## Selecting a crystal by ionisation energy among films with (11-20) faces

Question: which of the 15 films with (11-20) faces has an ionisation energy of 4.675 eV, within 0.100 eV? The ionisation energy is calculated with r2SCAN in GPAW 26.7.0, one candidate at a time.

For each candidate, the band gap is already available from earlier calculations:

| candidate | crystal structure | film | band gap (eV) |
|---|---|---|---|
| ZrSiC2(11-20) | R3m | 6.6 Å | 0.9 |
| RbBrO3(11-20) | R3m | 9.2 Å | 4.7 |
| CdHgSeS(11-20) | R3m | 8.6 Å | 1.4 |
| CdZnS2(11-20) | P3m1 | 7.9 Å | 2.6 |
| ZnHgTeS(11-20) | P3m1 | 8.6 Å | 1.6 |
| CaAgAs(11-20) | P6_3/mmc | 4.4 Å | 0.7 |
| KClO3(11-20) | R3m | 5.7 Å | 6.1 |
| InBiTe2(11-20) | R-3m | 4.5 Å | 0.7 |
| PbSbAsO6(11-20) | P312 | 7.8 Å | 3.1 |
| CuGeAsSe(11-20) | R3m | 3.9 Å | 1.1 |
| AlInSbP(11-20) | R3m | 8.6 Å | 1.4 |
| InSb(11-20) | wurtzite | 9.4 Å | 1.3 |
| Cd2TeSe(11-20) | P3m1 | 4.5 Å | 2.6 |
| Tl3AsSe3(11-20) | R3m | 9.8 Å | 1.5 |
| SiGeSn(11-20) | P3m1 | 8.3 Å, H-capped | 1.3 |

Trend for films with (11-20) faces from earlier results: larger band gap, mostly higher ionisation energy. The candidates are chosen accordingly.

First, ZnHgTeS(11-20). Result: 5.793 eV. Above the target, so the choice moves to a smaller band gap. CaAgAs(11-20) (0.7 eV) gives 4.140 eV. A straight line through the last two results puts the target at a band gap of about 1.0 eV. Nearest among those left: ZrSiC2(11-20) (0.9 eV), which gives 3.610 eV. Result for ZrSiC2(11-20): further from the target, against expectation from band gap. The search continues nonetheless. Since the last result is too low, the next candidate has a larger band gap: Tl3AsSe3(11-20), at 1.5 eV, giving 4.838 eV. Too high, so a crystal with a smaller band gap is next: SiGeSn(11-20), with band gap 1.3 eV. It gives 4.633 eV. The target is 4.675 eV, and this crystal meets it. Total: five runs.